The lattice parameter c of Cs5Sr2Sb3 (I4/mmm) should come to 27.46 Å, within 0.02 Å. Runs with PET-OMat-S+D3(BJ) in UPET 0.3.1 search for the share of Sb replaced by Bi that gives it. Settings are limited to 0, 33.3, 66.7 and 100 %.

The first run, at 100 %, gives 27.93 Å. Because the first run already sits at the end of the available range and its result is too high, the search continues on the one remaining side with 33.3 %, which yields 27.61 Å.

Drawing a straight line through the last two results puts the target near 2 %. The closest available setting is 0 %, which gives 27.47 Å. The result is within tolerance, which ends the search after three runs.

The runs described above are listed below in the order they were made.

```
share replaced (%)  c (Å)
100                 27.93
33.3                27.61
0                   27.47
```